The search looked for a maximum zone-centre phonon frequency without LO shift of 281 cm⁻¹, within 20 cm⁻¹, among 11 crystals of three elements. Each candidate was calculated in turn in SIESTA at the AM05 level.

Below, the already known mean atomic mass is listed for every candidate.

```
candidate	structure	mean atomic mass (u)
Zr2BC	R-3m	51
BaYO3	Imma	55
In2SbP	P-4m2	96
TiSiC2	P6_3mc	25
MgSiP2	P3m1	29
SrCu2S2	I4/mmm	56
MgHg2Te3	P3m1	135
CdSO4	Pmn2_1	35
InCu2Sb	P-6m2	91
CsSe3Cl	R3m	81
ZnCd3Se4	Cmmm	90
```

For crystals of three elements, earlier results indicated that the maximum zone-centre phonon frequency without LO shift was mostly lower where the mean atomic mass was higher. This rule guided the search.

The first candidate was Zr2BC, whose maximum zone-centre phonon frequency without LO shift came out as 613 cm⁻¹.

Since the value exceeded the target, the next candidate was InCu2Sb, with a higher mean atomic mass of 91 u. Its result was 245 cm⁻¹.

Drawing a straight line through the previous two results pointed to a mean atomic mass of about 87 u. Among those left, ZnCd3Se4 (90 u) was closest. Its result was 223 cm⁻¹.

The value for ZnCd3Se4 ran against the rule of thumb. The mean atomic mass was therefore not the only factor. To raise the value, CsSe3Cl was calculated next, its mean atomic mass being 81 u and thus lower. The result was 287 cm⁻¹.

The search ended here, since this was the crystal that had been sought.